The band gap of MgF2 (rutile) should come to 7.589 eV, give or take 0.020 eV. We vary the thickness of a film with (001) faces and compute the band gap with HSE06+D3(BJ) in VASP. Before the calculations, the structures were relaxed with PBEsol. The search is limited to 4.6, 7.6, 10.7 and 13.7 Å. Runs at other settings are not possible.

At 13.7 Å, the first run gives 8.074 eV. The first run used an end setting and gave a value that was too high. Only settings on one side remain. The next is 7.6 Å, which gives 7.947 eV. That is closer, but not there yet. Going further, to 4.6 Å, gives 7.588 eV. This lies within the tolerance of the target. The search took three runs.